The goal is an elastic constant C11 of 154 GPa, with a tolerance of 20 GPa. We go through 11 crystals with the fluorite structure one at a time and calculate the elastic constant C11 with PBEsol in the unnamed plane-wave code. From earlier calculations, the mean nearest-neighbour distance of every candidate is already known:

| candidate | mean nearest-neighbour distance (Å) |
|---|---|
| AlGa2 | 2.6592 |
| LuH2 | 2.1469 |
| AuSb2 | 2.9330 |
| HfO2 | 2.1840 |
| LaH2 | 2.4227 |
| ZnIn2 | 2.8163 |
| NiSi2 | 2.3335 |
| HgSn2 | 3.0130 |
| YH2 | 2.2312 |
| PdSi2 | 2.4907 |
| ZrO2 | 2.1928 |

Earlier results for crystals with the fluorite structure show that those with a larger mean nearest-neighbour distance mostly have a lower elastic constant C11. This guides the choice of the next candidate.

1. The search begins with HgSn2. Its elastic constant C11 comes out at 62 GPa.
2. Too low, so we turn to ZnIn2, whose mean nearest-neighbour distance of 2.8163 Å is smaller. It gives 71 GPa.
3. This is too low, so the next candidate has a smaller mean nearest-neighbour distance: AlGa2, at 2.6592 Å. It gives 62 GPa.
4. For AlGa2, the rule of thumb fails: the result moves away from the target. The mean nearest-neighbour distance is therefore only a rough guide, and we keep searching. To bring the result up toward the target, we choose a smaller mean nearest-neighbour distance: PdSi2 with 2.4907 Å, giving 139 GPa.

That identifies the crystal in question, which ends the search after four runs.